Using r2SCAN+rVV10 in VASP 6.6.1, we calculate the band gap of 11 crystals that contain gallium one after another until one reaches 0.837 eV within 0.200 eV. The structures come from a prior relaxation with r2SCAN. Each candidate's mean atomic mass, known in advance, appears in the table below.

```
candidate             mean atomic mass (u)
YScGa2N4 (Cmmm)                         41
GaIn6SbAs6 (R3m)                        95
GaAl3N4 (Pm)                            26
ZnAlGaO4 (Imma)                         32
GaTlAg2O4 (P-3m1)                       69
Sc2AlGa (P4/mmm)                        47
Sc6Al3Ga2InN12 (P-1)                    32
AlGaAsN (P1)                            46
GaInCdSe4 (P222)                        88
GaHO2 (P2_13)                           26
GaInSb2 (Cm)                           107
```

Earlier results for crystals that contain gallium show that those with a higher mean atomic mass mostly have a smaller band gap, and this trend guides the choice among the candidates.

For ZnAlGaO4, the first candidate, we obtain a band gap of 3.846 eV.

To bring the value down, we select GaInCdSe4, whose mean atomic mass of 88 u is higher, and obtain 1.289 eV.

A linear estimate from the last two points suggests a mean atomic mass near 98 u. The closest remaining candidate is GaIn6SbAs6, at 95 u, giving 0.000 eV.

Search terminated without result. From the results so far and the search rule, the sought crystal should have a mean atomic mass between 88 u and 95 u. None of the untried candidates falls in this interval. Closest value obtained: 1.289 eV, for GaInCdSe4.